The question is which pressure brings the lattice parameter c of SnF4 (C2/c) to 4.853 Å, within 0.001 Å. Calculations with r2SCAN+D3(BJ) in the unnamed code answer it. The available settings are limited to 0, 1, 2, 3 and 4 GPa.

First run, at 0 GPa: 4.873 Å. Pressure usually shortens the lattice parameters. With the value too high, the next run uses 1 GPa and gives 4.865 Å. The step was in the right direction but too small. At 2 GPa, further along, the result is 4.858 Å. By a linear estimate the target lies at about 2.7 GPa. The next run is at the nearest available setting, 3 GPa: 4.852 Å. The target is 4.853 Å, and this result is within tolerance. The search ends after four runs.